**Films with (11-20) faces and the search for a wanted surface energy**

Using PBE in VASP, we calculate the surface energy of 12 films with (11-20) faces one after the other until one reaches 1.8 J/m² within 0.1 J/m². The following table gives, for every candidate, the mean nearest-neighbour distance known from earlier calculations.

```json
[
  {"candidate": "LuY2Ni3Sb3(11-20)", "crystal structure": "P3m1", "film": "9.0 Å", "mean nearest-neighbour distance (Å)": 2.628},
  {"candidate": "Al3In2Sb4As(11-20)", "crystal structure": "R3m", "film": "8.9 Å", "mean nearest-neighbour distance (Å)": 2.668},
  {"candidate": "SiSnC2(11-20)", "crystal structure": "P3m1", "film": "6.7 Å", "mean nearest-neighbour distance (Å)": 1.938},
  {"candidate": "CsRbICl(11-20)", "crystal structure": "R3m", "film": "7.7 Å", "mean nearest-neighbour distance (Å)": 3.422},
  {"candidate": "Pb2SeS(11-20)", "crystal structure": "P3m1", "film": "5.0 Å", "mean nearest-neighbour distance (Å)": 2.766},
  {"candidate": "FeCo(11-20)", "crystal structure": "R-3m", "film": "7.6 Å", "mean nearest-neighbour distance (Å)": 2.423},
  {"candidate": "TaSiC2(11-20)", "crystal structure": "P6_3mc", "film": "6.4 Å", "mean nearest-neighbour distance (Å)": 1.894},
  {"candidate": "CdSnSb2(11-20)", "crystal structure": "R3m", "film": "7.1 Å", "mean nearest-neighbour distance (Å)": 2.828},
  {"candidate": "NiAg(11-20)", "crystal structure": "WC type", "film": "9.6 Å", "mean nearest-neighbour distance (Å)": 2.513},
  {"candidate": "In2SbP(11-20)", "crystal structure": "R3m", "film": "4.4 Å", "mean nearest-neighbour distance (Å)": 2.603},
  {"candidate": "ZrHf(11-20)", "crystal structure": "WC type", "film": "8.0 Å", "mean nearest-neighbour distance (Å)": 3.033},
  {"candidate": "InCuTe2(11-20)", "crystal structure": "P3m1", "film": "4.4 Å", "mean nearest-neighbour distance (Å)": 2.589}
]
```

The choice of the next candidate follows a trend seen in earlier results for films with (11-20) faces: a larger mean nearest-neighbour distance mostly comes with a lower surface energy.

A first calculation, for InCuTe2(11-20), returns 0.2 J/m². We are below the target and move to TaSiC2(11-20), whose mean nearest-neighbour distance of 1.894 Å is smaller. This gives 1.8 J/m². The crystal therefore satisfies the condition, and the search stops here.